Calculations with r2SCAN in VASP 6.6.1 are used to answer one question: at which biaxial strain in the (001) plane does Si3Sn9O16 (C222) reach a minimum direct gap of 1.0 eV, within 0.1 eV? Only a fixed set of settings can be run: -3, -1.5, 0, +1.5 and +3 %.

A first calculation at 0 % gives 1.5 eV.

Too high. Since one run gives no direction, the next run is at +3 %, and it yields 2.0 eV.

Drawing a straight line through the last two results, we expect the target near -3.0 %. We run at -3 %, the closest setting available, and obtain 1.0 eV.

That value is near enough to the target, so we stop after three runs.